# Tuning the lattice parameter a of ZrTi (CsCl type) by pressure

We look for the pressure that brings the lattice parameter a of ZrTi (CsCl type) to 3.2731 Å, to within 0.0070 Å, calculating with PBE in Quantum ESPRESSO 7.5. Calculations were possible only at 0, 5, 10 and 15 GPa.

The first run, at 10 GPa, gives 3.3174 Å. The value so far is too high. Since pressure usually shortens the lattice parameters, the next setting should lie on the side that corrects this, so we try 15 GPa, which gives 3.2764 Å. With this result inside the tolerance, we can stop the search.